The task is to find the biaxial strain in the (0001) plane at which the mean nearest-neighbour distance of Nb3MoN4 (P-6m2) reaches 2.1915 Å, within 0.0007 Å. This is answered by calculations with r2SCAN in VASP. The settings for which runs can be made are limited to 0, +0.5, +1 and +1.5 %. Values between or beyond these cannot be calculated.

The initial calculation at +1.5 % yields 2.2057 Å. It is known that stretching a crystal usually moves its atoms apart. As the value so far is too high, the next setting lies on the side this indicates, and the run at +0.5 % gives 2.1960 Å.

The straight line through the two most recent results meets the target at roughly +0.04 %. At 0 %, the nearest setting available, the result is 2.1913 Å. This is within the tolerance, and the search ends here.

For reference, all runs are collected in the following table in the sequence in which they were made.

```
strain (%)  mean nearest-neighbour distance (Å)
1.5                                      2.2057
0.5                                      2.1960
0                                        2.1913
```